Using VASP 6.6.1 at the r2SCAN level, I search for the pressure that brings the mean nearest-neighbour distance of GaAs (zinc blende) to 2.4557 Å, with a tolerance of 0.0040 Å. The settings available to me were 0, 2, 4, 6 and 8 GPa, and I have no results in between.

I begin at 6 GPa, where I find 2.3973 Å.

At this point my result was too low. It is known that pressure usually brings the atoms closer together, so the next setting I chose was 2 GPa, and it yielded 2.4323 Å.

A straight line through the last two runs reaches the target at about -0.7 GPa. The nearest available setting is 0 GPa, which gives 2.4532 Å.

This is close enough to 2.4557 Å to meet the tolerance, and I stopped there.